The goal is to find the strain along [0001] under uniaxial stress at which the minimum optical phonon frequency for Al5Cu (P-3m1) comes to 29.00 cm⁻¹, within 0.60 cm⁻¹. I ran r2SCAN calculations in the unnamed code at several settings. Only -4.5, -3, -1.5 and 0 % are available as settings for the runs, so intermediate values can't be checked directly.

At -4.5 %, the first calculation comes out at 36.80 cm⁻¹. Since the first run used an extreme setting and its value was too high, the search can only move one way from there. The next run, with -3 %, gave 32.60 cm⁻¹. From the last two runs, a linear estimate gives about -1.7 %. The next run is at -1.5 %, the closest setting available, and it gives 29.09 cm⁻¹. That's within the tolerance, so the search is done.